This search asks at which share of Sb replaced by Bi the maximum zone-centre vibration frequency of LaSb (rock salt) reaches 102 cm⁻¹, within 1 cm⁻¹. PET-OMAD-S calculations in UPET answer it. The data set contains runs at 0, 25, 50, 75 and 100 % only.

At 100 %, the first calculation yields 94 cm⁻¹.

The search opens at the extreme setting, and the result falls short of the target. Settings on one side are all that is left, and the next run, at 75 %, yields 98 cm⁻¹.

A straight line through the last two runs reaches the target at about 50 %. The nearest available setting is 50 %, which gives 102 cm⁻¹.

This lies within the tolerance, so the search stops.

This table collects the runs described so far and keeps their order of execution.

| share replaced (%) | max. vibration at Γ (cm⁻¹) |
|---|---|
| 100 | 94 |
| 75 | 98 |
| 50 | 102 |